## Selecting from crystals of space group Pm that contain oxygen by minimum direct gap

Among 9 crystals of space group Pm that contain oxygen, one with a minimum direct gap of 3.11 eV, within 0.09 eV, is sought. Candidates are calculated one at a time with rVV10 in the unnamed code. Each candidate's volume per atom is known from earlier calculations and appears in the following table.

| candidate | volume per atom (Å³) |
|---|---|
| CdHg3O4 | 16.20 |
| CdSn5O6 | 18.37 |
| BiSbAs2O8 | 15.08 |
| Pb4TeSeSO | 29.99 |
| SnPb5O6 | 20.43 |
| Na2C2SN2O | 16.81 |
| Cu2C2SN2O | 16.09 |
| Au2C2SN2O | 18.11 |
| Ag2C2SN2O | 17.40 |

For crystals of space group Pm that contain oxygen, earlier results show that the minimum direct gap is mostly smaller when the volume per atom is larger, so the next candidate is chosen with that in mind.

CdHg3O4 comes first. Its minimum direct gap is 0.96 eV. Since the value is too low, BiSbAs2O8 follows, with its smaller volume per atom of 15.08 Å³. The result is 3.09 eV. This crystal is the one that was looked for, so the search ends here.